## Finding a crystal with a given formation energy among crystals that contain aluminium

This section identifies which of 11 crystals that contain aluminium has a formation energy of -0.44 eV/atom, within 0.05 eV/atom. We calculated candidates one by one with PBE in VASP.

Earlier calculations provide the volume per atom for all candidates. The table lists them.

```
candidate     structure  volume per atom (Å³)
Ti4AlN3        P6_3/mmc                 11.39
Al4AsPO3          P-6m2                 14.57
Al2GaInCu4O8       P2/m                 11.54
ZrAl4Ga4Co4      I4/mmm                 13.91
YAl4Ga4Ni4       I4/mmm                 14.48
AlGa3In2AsP5         P1                 23.02
AlIn3BP5             Cm                 21.75
AlCu2Pt            R-3m                 13.38
Al2CoW           P4/mmm                 13.53
CrAl2Ga3           R-3c                 15.12
SmV2Al8Ga2         Cmcm                 17.30
```

We guided the choice by a trend seen in earlier results for crystals that contain aluminium. Those with a larger volume per atom mostly show a higher formation energy.

The first candidate is SmV2Al8Ga2. Its formation energy is -0.20 eV/atom.

The result exceeds the target. CrAl2Ga3, with its smaller volume per atom of 15.12 Å³, gives -0.02 eV/atom.

The result for CrAl2Ga3 runs against the expected trend. So the volume per atom does not fully determine the outcome. To lower the result, we chose Al2GaInCu4O8, whose volume per atom is smaller (11.54 Å³). This gives -1.60 eV/atom.

A straight line through the last two results puts the target at a volume per atom of about 14.17 Å³. Of the remaining candidates, ZrAl4Ga4Co4 comes nearest (13.91 Å³). It gives -0.44 eV/atom.

This crystal meets the target of -0.44 eV/atom, and the search ends.